Locating the share of In replaced by Al that yields a desired bulk modulus for InN (zinc blende)

For InN (zinc blende), we vary the share of In replaced by Al until the bulk modulus matches 133.83 GPa to within 4.00 GPa, calculated with PET-OMat-S in UPET. Only the settings 0, 25, 50, 75 and 100 % are admissible for the calculations.

At 50 %, the initial calculation yields 152.09 GPa. The value is too high. To learn which way to move, a second run at 0 % is made, giving 119.87 GPa. A linear estimate from the last two points places the target near 22 %. We run the closest setting, 25 %, and obtain 134.69 GPa. After three runs, 25 % satisfies the target with a value of 134.69 GPa.